I ask at which strain along [11-20] under uniaxial stress the density of TaVCN (P31m) reaches 10.71 g/cm³, within 0.01 g/cm³, and answer this with r2SCAN calculations in VASP. For this question I was limited to -1.5, -0.75, 0, +0.75 and +1.5 %.

My first run, at 0 %, gives 10.62 g/cm³. At this point my result was too low. It is known that stretching a crystal usually lowers its density, so the next setting I chose was -1.5 %, and it yielded 10.71 g/cm³. The result agrees with 10.71 g/cm³ within the tolerance, which concluded the search. In total I made two runs.